Selecting one of the films with (100) faces by its ionisation energy

Our task is to find, among 12 films with (100) faces, a crystal whose ionisation energy equals 4.67 eV within 0.10 eV. Calculations with PBE in GPAW are carried out for one candidate at a time. Earlier calculations provide the band gap for every candidate. These values are collected below.

```
candidate	crystal structure	film	band gap (eV)
TiGeO4(100)	Cmmm	9.7 Å	1.03
Pb5SeS4(100)	C2/m	12.3 Å	0.98
Mn2HgS3(100)	Imm2	4.1 Å	0.18
Sr2ZrSnO6(100)	I4/m	11.6 Å	2.75
BaBrCl(100)	P4/nmm	4.9 Å	5.18
SrAgSeF(100)	P4/nmm	6.3 Å	0.56
K2PdAs2(100)	Cmcm	6.6 Å	0.48
Cd3Br4F2(100)	I4/mmm	12.2 Å	1.76
TiSnAs2Te2(100)	Imm2	3.6 Å	0.63
ZrTiO4(100)	P2_1	9.9 Å	2.60
GeSn(100)	Pmm2	6.6 Å, H-capped	0.82
KLaTi2O6(100)	I-42m	5.5 Å	3.04
```

For films with (100) faces, earlier results indicate that the ionisation energy is mostly higher where the band gap is larger. The choice of candidate is guided accordingly. Starting with SrAgSeF(100), we obtain 3.64 eV. This is too low, so a crystal with a larger band gap is taken next: Cd3Br4F2(100), with a band gap of 1.76 eV. It gives 6.98 eV. From a linear estimate based on the last two results, the target should lie at a band gap of about 0.93 eV. The nearest candidate left is Pb5SeS4(100) (0.98 eV), which gives 4.79 eV. As the result is too high, we proceed to GeSn(100), whose band gap of 0.82 eV is smaller. The calculation gives 4.65 eV. The result matches the target of 4.67 eV within the tolerance, so this is the crystal we were looking for.